The search covers 9 crystals of the CsCl type, looking for one with a Drude plasma energy of 6.2 eV, within 0.1 eV. Each candidate is calculated separately with PBE in FLEUR MaX-R8.1.

The following table lists the Fermi velocity of the candidates, known from earlier calculations.

```
candidate  mean Fermi velocity (×10⁵ m/s)
LuHg                                  5.3
TaMo                                  7.5
YZn                                   3.1
AlIr                                  4.4
MgAg                                 12.8
CuPd                                  3.7
LuAu                                  7.1
LaZn                                  3.9
WMo                                   6.2
```

A pattern from earlier results for crystals of the CsCl type helps here: those whose Fermi velocity is higher mostly have a Drude plasma energy that is higher.

We begin with WMo. Its Drude plasma energy comes out as 7.4 eV. The result is too high. Aiming lower, we pick a candidate with a lower Fermi velocity, namely LaZn with 3.9 ×10⁵ m/s, and obtain 4.7 eV. The last two results, taken along a straight line, suggest a Fermi velocity of about 5.2 ×10⁵ m/s. Among the remaining candidates, LuHg with 5.3 ×10⁵ m/s lies closest. Its result is 5.1 eV. Across three runs, the results and the guiding rule narrowed the likely Fermi velocity of the wanted crystal to between 5.3 ×10⁵ m/s and 6.2 ×10⁵ m/s. Yet the list of untried candidates holds none in that range. The search therefore closes with LuHg as the closest result, at 5.1 eV.